Finding the pressure that gives BaClF (P4/nmm) a chosen elastic constant C13

The goal here is to find the pressure at which BaClF (P4/nmm) has an elastic constant C13 of 51.57 GPa, within 1.00 GPa. We answer this with PBEsol, using Quantum ESPRESSO. Keep in mind that the settings are fixed in advance. Only 0, 1.5, 3 and 6 GPa can be used.

The search begins with a run at 0 GPa, which gives 38.39 GPa.

The first run was made at an extreme setting, and the result was below the target. This leaves settings on one side only. We therefore try 1.5 GPa next and obtain 45.04 GPa.

From the last two runs, a linear estimate gives about 3.0 GPa. The run at 3 GPa, the nearest setting available, yields 51.49 GPa.

This is within the tolerance, so the search ends after three runs.